We want to find the biaxial strain in the (001) plane at which TaN (I4_1md) has a mean nearest-neighbour distance of 2.235 Å, give or take 0.003 Å. To get there we run r2SCAN calculations in VASP. The list of possible settings is short: -2, -1, 0, +1 and +2 %. Nothing outside that list can be run.

The first run is at 0 %, and it gives 2.218 Å. The value so far is too low. We know that stretching a crystal usually moves its atoms apart, so the next setting should be on the side this points to. That is +2 %, and it gives 2.254 Å. The linear estimate from the last two runs is about +0.9 %. We take +1 %, the nearest setting we have, which gives 2.236 Å. That is within the tolerance, and the search stops after three runs.